**Finding the share of S replaced by Se that gives Li2S (antifluorite) the wanted mean nearest-neighbour distance**

At what share of S replaced by Se does Li2S (antifluorite) reach a mean nearest-neighbour distance of 2.58 Å, within 0.01 Å? To find out, I run calculations with PBEsol in VASP 6.6.1. Runs are possible only at the following settings: 0, 25, 50, 75 and 100 %.

The run at 50 % comes out at 2.49 Å. That is lower than wanted. A second run at 25 %, to find the direction, gives 2.47 Å. The value moved away from the target, so I try 75 % in the opposite direction and get 2.51 Å. That moved toward the target without reaching it. Going further, to 100 %, gives 2.58 Å. That is close enough to the target of 2.58 Å, and the search stops after four runs.